## Target formation energy search across crystals of space group Pm

We go through 11 crystals of space group Pm one at a time, computing the formation energy with PBE in ABINIT 10.8.3, until one lands within 0.060 eV/atom of -0.293 eV/atom.

The table lists the volume per atom of every candidate, taken from earlier calculations.

| candidate | volume per atom (Å³) |
|---|---|
| MgCdGe2O4 | 18.1 |
| ScAlGaBP4 | 19.2 |
| Al2GaInN4 | 12.2 |
| GaAl3N4 | 10.9 |
| MgCdPb2O4 | 19.7 |
| WSi2GeO8 | 9.2 |
| Ga4Sb2AsP | 26.0 |
| GaIn3N4 | 15.0 |
| Al3BP2N2 | 13.3 |
| Li8Ge2SO7 | 10.9 |
| AlGaIn2N4 | 13.4 |

Within crystals of space group Pm, earlier results show that a larger volume per atom mostly means a higher formation energy. The search relies on this rule for these crystals only. The calculation for Li8Ge2SO7, our first pick, gives -1.822 eV/atom. Below target, so a larger volume per atom is next: MgCdPb2O4 (19.7 Å³) gives -1.350 eV/atom. That is too low, so we move to a crystal with a larger volume per atom: Ga4Sb2AsP, at 26.0 Å³. It gives -0.239 eV/atom. This is the crystal we want, and the search ends.